**Worked example: the thickness of a film with (11-20) faces at which Al2AsP (R3m) reaches a given band gap**

For Al2AsP (R3m) we seek the thickness of a film with (11-20) faces that brings its band gap to 0.257 eV, allowing a tolerance of 0.040 eV. The calculations are run with PBE+D3 in CP2K 2026.2. The crystal structures had been relaxed beforehand with PBEsol. It should be borne in mind that the computations are limited to 5.9, 9.9, 13.8 and 17.7 Å.

The opening run is made at 17.7 Å, and it returns 1.005 eV. The opening run, at an extreme setting, gave too high a value. That leaves settings on a single side. Next is 13.8 Å, with a result of 0.909 eV. The last step went the right way but not far enough, so we go further, to 9.9 Å. This gives 0.856 eV. Since the last step helped without reaching the target, we carry on to 5.9 Å and find 0.284 eV. We are within the tolerance, so the search is complete.